We search among 10 silver-doped crystals that contain oxygen for one whose gap between filled and empty levels equals 1.1 eV to within 0.1 eV. Each candidate is calculated in turn, using r2SCAN+D3(BJ)-ATM in the unnamed plane-wave code. Each candidate's distance to the site's neighbours is available from earlier calculations, and the table that follows sets these values side by side.

\begin{tabular}{lrrr}
\hline
candidate & crystal structure & defect & mean distance to neighbours (Å) \\
\hline
SrSiO3 & cubic perovskite & Ag-doped, cell of 40 atoms & 2.5880 \\
LaAlO3 & R-3c & Ag-doped, cell of 40 atoms & 2.0848 \\
TiZnO3 & R-3 & Ag-doped, cell of 40 atoms & 2.2295 \\
ZnMoO4 & P2/c & Ag-doped, cell of 24 atoms & 2.2103 \\
ScVO4 & I4\_1/a & Ag-doped, cell of 24 atoms & 1.9630 \\
Ge2SnO6 & C2 & Ag-doped, cell of 36 atoms & 2.0112 \\
ZnAl2O4 & spinel & Ag-doped, cell of 56 atoms & 2.0884 \\
MgZnO2 & Pmc2\_1 & Ag-doped, cell of 32 atoms & 2.2024 \\
Ta2O5 & C2/c & Ag-doped, cell of 28 atoms & 2.0061 \\
MgWO4 & P2/c & Ag-doped, cell of 24 atoms & 2.2115 \\
\hline
\end{tabular}

Among silver-doped crystals that contain oxygen, a larger distance to the site's neighbours has mostly gone together with a smaller gap between filled and empty levels in earlier results, and the search uses this to decide which candidate to try.

Our first calculation is for Ag-doped Ta2O5, and it returns a gap between filled and empty levels of 0.7 eV. Since the value lies below the target, we turn to a crystal with a smaller distance to the site's neighbours, namely Ag-doped ScVO4 with 1.9630 Å, and obtain 1.1 eV. Because this result meets the target of 1.1 eV within the tolerance, this crystal is the one the search was after.